At which pressure does the linear thermal expansion coefficient at 300 K of Na2O (antifluorite) reach 15 ×10⁻⁶/K, within 1 ×10⁻⁶/K? I answer this with PBEsol calculations in VASP. The available settings are 0, 2.5, 5 and 7.5 GPa, and I have no runs between them.

The first run, at 0 GPa, gives 27 ×10⁻⁶/K. At the extreme setting used first, the computed value is too high. The remaining settings lie on a single side, and 2.5 GPa is taken next. It gives 21 ×10⁻⁶/K. Drawing a straight line through the last two results, I expect the target at about 5.0 GPa. At 5 GPa, the nearest setting, I get 18 ×10⁻⁶/K. The last two runs, joined by a straight line, point to about 7.5 GPa. I take 7.5 GPa as the nearest setting and obtain 15 ×10⁻⁶/K. This falls within the tolerance, so I ended the search.